**Search among crystals that contain aluminium for a prescribed band gap**

Among 11 crystals that contain aluminium, a crystal with a band gap of 5.824 eV, within 0.090 eV, was sought. The band gap was calculated for one candidate at a time with PBEsol in VASP 6.6.1. The calculations used crystal structures that had been relaxed with r2SCAN.

The mean atomic mass of each candidate, known beforehand, is listed below.

| candidate | structure | mean atomic mass (u) |
|---|---|---|
| HfAl2PbO6 | P4/mmm | 54 |
| SrHfAl2O6 | P4/mmm | 42 |
| AlPO4 | I-4 | 20 |
| Al5InSbAs3P2 | P1 | 55 |
| TaNb2AlCN3 | Pmm2 | 56 |
| Sc3AlGaN5 | Cmcm | 30 |
| Al2GaInN4 | I-4 | 37 |
| Sc3AlGa2N6 | Cm | 32 |
| Nb3AlCN3 | Pmm2 | 45 |
| AlGa3SbAsP2 | Cm | 62 |
| AlIn5SbAs3PN | P1 | 83 |

For crystals that contain aluminium, earlier results indicate that the band gap tends to be smaller when the mean atomic mass is higher. This was used to select the next candidate.

The calculation for Al5InSbAs3P2, taken first, yields 1.189 eV. This is below the target, so a crystal with a lower mean atomic mass was chosen next: Sc3AlGaN5, whose mean atomic mass is 30 u. It gives 0.275 eV. Against the rule of thumb, Sc3AlGaN5 lies further from the target. Other factors than the mean atomic mass evidently matter. The search continues. To raise the result, a candidate with a lower mean atomic mass was selected: AlPO4, with 20 u. It gives 5.840 eV. This crystal meets the criterion, and the search stops here.